### Electron affinity of films that contain gallium: screening for a target value

Task: among 13 films that contain gallium, find one with an electron affinity of 4.090 eV ± 0.060 eV. Candidates are calculated one by one with HSEsol in VASP. The calculations used structures previously relaxed with PBE. Earlier calculations give the band gap of all candidates. They are collected in the following table.

```json
[
  {"candidate": "GaIn2As3(11-20)", "crystal structure": "P3m1", "film": "10.7 Å", "band gap (eV)": 1.233},
  {"candidate": "ScAlGaN3(11-20)", "crystal structure": "P3m1", "film": "9.2 Å", "band gap (eV)": 2.102},
  {"candidate": "GaInSbAs(100)", "crystal structure": "Pmm2", "film": "10.9 Å", "band gap (eV)": 1.017},
  {"candidate": "GaInAs2(11-20)", "crystal structure": "R3m", "film": "6.3 Å", "band gap (eV)": 0.937},
  {"candidate": "AlGa2As3(100)", "crystal structure": "I-4m2", "film": "8.1 Å", "band gap (eV)": 1.754},
  {"candidate": "CaGa2P2(11-20)", "crystal structure": "P6_3/mmc", "film": "7.7 Å", "band gap (eV)": 0.569},
  {"candidate": "Ga2SbAs(11-20)", "crystal structure": "P3m1", "film": "8.4 Å", "band gap (eV)": 1.630},
  {"candidate": "GaCuS2(110)", "crystal structure": "I-42d", "film": "7.6 Å", "band gap (eV)": 2.494},
  {"candidate": "Ga4BiSbP2(11-20)", "crystal structure": "–", "film": "8 Å, Bi at the surface", "band gap (eV)": 1.506},
  {"candidate": "Ga4InAs5(100)", "crystal structure": "Imm2", "film": "8.3 Å", "band gap (eV)": 1.671},
  {"candidate": "Sc2GaN3(10-10)", "crystal structure": "P-3m1", "film": "10.9 Å", "band gap (eV)": 1.951},
  {"candidate": "AlGa2Sb2As(11-20)", "crystal structure": "P3m1", "film": "8.6 Å", "band gap (eV)": 1.407},
  {"candidate": "GaIn2N3(100)", "crystal structure": "I-4m2", "film": "6.9 Å", "band gap (eV)": 1.417}
]
```

The selection was guided by earlier results for films that contain gallium, according to which those with a larger band gap mostly have a smaller electron affinity. First run, ScAlGaN3(11-20): electron affinity 2.993 eV. The value falls short of the target. A smaller band gap is chosen, that of GaInAs2(11-20) (0.937 eV), giving 4.465 eV. Linear estimate: band gap about 1.234 eV. The closest remaining candidate is GaIn2As3(11-20), at 1.233 eV. Result: 4.130 eV. The crystal sought is therefore this one. No further candidates were examined.